The task is to find the shear strain between [1-100] and [0001] that puts the mean nearest-neighbour distance of Cd2TeSe (R-3m) at 2.85 Å, with a tolerance of 0.01 Å. We calculate with r2SCAN, using VASP. The available settings are 0, +1.5, +3 and +4.5 %. There are no runs at any other setting.

We start at 0 %. That gives 2.91 Å. Too high at an extreme setting means the search can only move one way. The next run uses +1.5 % and returns 2.89 Å. On a straight line through the last two results, the target sits at about +4.5 %. At +4.5 %, the nearest setting, we get 2.85 Å. That is close enough to 2.85 Å, within the tolerance, so the search ends after three runs.